The problem is to find which of 17 crystals of three elements has a volume per atom of 9.0 Å³, within 0.9 Å³. The volume per atom is calculated with SevenNet-l3i5 in SevenNet, for one candidate at a time.

For all candidates, the mean atomic mass is known in advance. The values are as follows.

| candidate | mean atomic mass (u) |
|---|---|
| CrFeB2 (I4_1md) | 32 |
| HfSi3O8 (C2/m) | 33 |
| CsBrF6 (R-3) | 41 |
| ScTaO4 (P2/c) | 48 |
| CaSn2O5 (C2/c) | 45 |
| CaZn3O4 (P3m1) | 38 |
| LaSbO4 (Cmc2_1) | 54 |
| MgZn3O4 (P3m1) | 36 |
| LaAlO3 (P3m1) | 43 |
| MgNb2O6 (P-42_1m) | 34 |
| Hg3Te2S (P-3m1) | 148 |
| GaTlSb2 (P-4m2) | 129 |
| KCaCl3 (cubic perovskite) | 37 |
| Li2GaPd (F-43m) | 48 |
| Ag3AuSn4 (Cmce) | 124 |
| TiTaC (P3m1) | 80 |
| CdPbF4 (P4/mmm) | 66 |

Earlier results for crystals of three elements show that those with a higher mean atomic mass mostly have a larger volume per atom as well. This guides the choice of the next candidate.

The search starts at ScTaO4, whose calculated volume per atom is 12.0 Å³. Since the value is too high, the next candidate should have a lower mean atomic mass. We choose HfSi3O8 (33 u), which gives 9.1 Å³. This meets the requirement, and the search is complete after two runs.